The target is a band gap of 3.35 eV for SrSe (rock salt), within 0.02 eV, and the setting to find is the pressure. The runs used G0W0@PBE in VASP. The crystal structures had been relaxed with PBEsol before these calculations. Settings other than 0, 2, 4 and 6 GPa cannot be run.

At 0 GPa, the first run gives 3.48 eV. With the first run at the limit of the range giving a value that was too high, every remaining setting lies on one side of it. Next in line was 4 GPa, which gave 3.24 eV.

Drawing a straight line through the last two results puts the target near 2.2 GPa. I ran the nearest setting, 2 GPa, and got 3.36 eV. That is close enough to 3.35 eV, so no further runs are needed.